## Locating a crystal with a set mean nearest-neighbour distance among crystals that contain aluminium

Of 14 crystals that contain aluminium, which reaches a mean nearest-neighbour distance of 1.99 Å, within 0.04 Å? Calculations with PBE in SIESTA answer this, one candidate at a time.

For all candidates the mean atomic mass is known and listed below.

| candidate | structure | mean atomic mass (u) |
|---|---|---|
| Al7Co4Rh | Pmmm | 43.96 |
| Al4In4SbAs3P4 | Cm | 64.85 |
| Al2SnPbO6 | P-3m1 | 47.59 |
| Sc3AlN4 | R-3m | 27.23 |
| AlHO2 | Pa-3 | 15.00 |
| Al6PN5 | Cm | 21.91 |
| Al2GaBN4 | Pm | 23.82 |
| Al3Sn | Pm-3n | 49.91 |
| Al4CoCu3 | P3m1 | 44.69 |
| AlGaInAs3 | Cm | 72.72 |
| Al2GaIn3As3P3 | Cm | 65.49 |
| SrLuAl4Ge4 | P2/m | 66.10 |
| YAl6Cu6 | Immm | 48.62 |
| Sc3AlN4 | Cmmm | 27.23 |

For crystals that contain aluminium, earlier results link a higher mean atomic mass to a larger mean nearest-neighbour distance in most cases. The choice follows this rule.

1. The search starts with AlGaInAs3, which gives 2.52 Å.
2. Too high. Next is a crystal with a lower mean atomic mass: Al2SnPbO6, at 47.59 u. It gives 1.97 Å.

The result is within the tolerance. This crystal is the one sought, found after two runs.